## Choice of a crystal with a prescribed surface energy from films with (111) faces that contain iron

I searched 10 films with (111) faces that contain iron for a surface energy of 2.8 J/m² within 0.1 J/m². The surface energy of each candidate was computed individually with PET-OMat-S in UPET.

Earlier calculations provide the following values of the mean nearest-neighbour distance for the candidates.

| candidate | crystal structure | film | mean nearest-neighbour distance (Å) |
|---|---|---|---|
| Fe3Ni(111) | Cu3Au type | 4.0 Å | 2.453 |
| Fe3Pt(111) | Cu3Au type | 8.5 Å | 2.597 |
| Fe(111) | bcc | 5.7 Å | 2.379 |
| FeCo3(111) | Cu3Au type | 8.0 Å | 2.464 |
| FePt3(111) | Cu3Au type | 4.5 Å | 2.639 |
| FePd3(111) | Cu3Au type | 8.8 Å | 2.647 |
| Fe3Pd(111) | Cu3Au type | 8.6 Å | 2.557 |
| Fe3Ge(111) | Cu3Au type | 4.1 Å | 2.472 |
| GaFe3(111) | Cu3Au type | 6.3 Å | 2.533 |
| FeNi3(111) | Cu3Au type | 6.0 Å | 2.472 |

In earlier results for films with (111) faces that contain iron, those with a larger mean nearest-neighbour distance mostly had a lower surface energy. I relied on this when choosing the next candidate.

1. I began with Fe3Pt(111), which gave 2.0 J/m².
2. With the result too low, a smaller mean nearest-neighbour distance was called for, and Fe3Ni(111) (2.453 Å) came next, giving 2.2 J/m².
3. This is too low, so I turned to a crystal with a smaller mean nearest-neighbour distance: Fe(111), whose mean nearest-neighbour distance is 2.379 Å. It gave 2.8 J/m².

That places the crystal within the tolerance, and the search among the candidates ended there.